Screening crystals that contain sulfur for a target band gap

The question was which of these 12 crystals that contain sulfur has a band gap of 1.90 eV, give or take 0.10 eV. I ran the candidates one by one with PBE in GPAW 26.7.0. Before these runs, the structures were relaxed with a different method, r2SCAN.

Here are the candidates with their known mean atomic masses:

| candidate | structure | mean atomic mass (u) |
|---|---|---|
| MgHg5Se3S3 | P3m1 | 113 |
| Mg2SeS | Cm | 40 |
| CrCuS2 | R3m | 45 |
| CdHgS2 | Pca2_1 | 94 |
| Al2Hg3S6 | R3 | 77 |
| Hg6SeS5 | P3m1 | 120 |
| NaYS2 | R-3m | 44 |
| Sb2TeS2 | I4/mmm | 87 |
| MgZnS2 | Cm | 38 |
| ZrWSn2Se4S4 | C2/m | 80 |
| AlAgS2 | I-42d | 50 |
| Sc2BeP2S | P-6m2 | 32 |

I chose by mean atomic mass. In earlier results for crystals that contain sulfur, crystals with a higher mean atomic mass mostly have a smaller band gap. The first run was for MgZnS2. It gave a band gap of 2.77 eV. Too high. Next was AlAgS2, with a higher mean atomic mass of 50 u. The result was 1.97 eV. That matches 1.90 eV within the tolerance. This is the one. It took two runs.